# Finding the biaxial strain in the (100) plane that gives NaSbBr2Cl2 (Pm) a wanted density

We want to find the biaxial strain in the (100) plane at which NaSbBr2Cl2 (Pm) attains a density of 3.452 g/cm³, to within 0.006 g/cm³. This is done with a series of calculations using PET-MAD-S 1.6+D3(BJ) in UPET 0.3.1. The settings available for the runs are limited to 0, +1, +2 and +3 %.

The search opens with a run at 0 %, and the result is 3.564 g/cm³.
The result up to this point is too high. It is known that stretching a crystal usually lowers its density, so the setting has to be shifted accordingly, and with +2 % the calculation gives 3.482 g/cm³.
The linear estimate based on the two most recent runs is about +2.7 %. Since +3 % is the nearest setting available, we calculate there and find 3.449 g/cm³.
This lies within the tolerance of the target, so the search ends here.